The question for Ca3BN3 (P4/mmm) is at which strain along [100] under uniaxial stress its volume per atom reaches 14.89 Å³, within 0.01 Å³. We answer it with PET-OMat-S calculations in UPET. It is worth keeping in mind that the runs are limited to a fixed set of settings, namely 0, +0.75, +1.5 and +2.25 %.

Our first run is at +1.5 %. It gives 14.96 Å³. As stretching a crystal usually gives it more volume, and the present value is too high, the search moves towards +0.75 %. With this setting we obtain 14.89 Å³. With this value inside the tolerance, the search is complete after two runs.